### Selecting among crystals of three elements a crystal with a prescribed density

From 13 crystals of three elements, a crystal is to be identified whose density is 5.8 g/cm³, within 0.2 g/cm³. The density is obtained one candidate at a time from r2SCAN+D3(BJ)-ATM calculations in the unnamed plane-wave code.

The following table gives the mean atomic mass of all candidates, as known beforehand.

| candidate | structure | mean atomic mass (u) |
|---|---|---|
| BaSnS2 | P2_1/c | 80 |
| MgZn3S4 | P3m1 | 44 |
| Sn2CO6 | C222 | 38 |
| Si3SnO8 | Immm | 28 |
| GaAgSe2 | I-42d | 84 |
| MgZnO2 | R3m | 30 |
| LaLuO3 | Pnma | 72 |
| TaCu3S4 | P-43m | 62 |
| Ge2CO6 | C222 | 28 |
| Hg5Te4Se | R3m | 159 |
| ZrSiO4 | P-42_1m | 31 |
| HfSiO4 | F-43m | 45 |
| Lu2Zr2O7 | Fd-3m | 59 |

Earlier results for crystals of three elements show that those with a higher mean atomic mass mostly have a higher density. This guides the choice of candidates. The first crystal calculated is MgZnO2, with a result of 4.3 g/cm³. Since the value is too low, a candidate with a higher mean atomic mass is chosen, namely TaCu3S4 (62 u). The calculation gives 5.1 g/cm³. The last two results, joined by a straight line, point to a mean atomic mass of about 90 u. The nearest candidate left is GaAgSe2 (84 u), which gives 5.7 g/cm³. This crystal is therefore the one sought, and the search ends.